We look for the share of Si replaced by W at which SiO2 (rutile) has a lattice parameter a of 4.6017 Å, within 0.0400 Å, using r2SCAN calculations in VASP. Calculations are available only at the following settings: 0, 25, 50, 75 and 100 %.

The first run, at 50 %, gives 4.3276 Å. The value is below the target, but the direction is not yet known, so we try 0 %. This gives 4.1834 Å. The direction was wrong. Going to the other side, to 75 %, gives 4.5833 Å. This lies within the tolerance of the target, so the search ends after three runs.

The following table summarises each of these runs in the order in which they were made.

```
share replaced (%)   a (Å)
50                  4.3276
0                   4.1834
75                  4.5833
```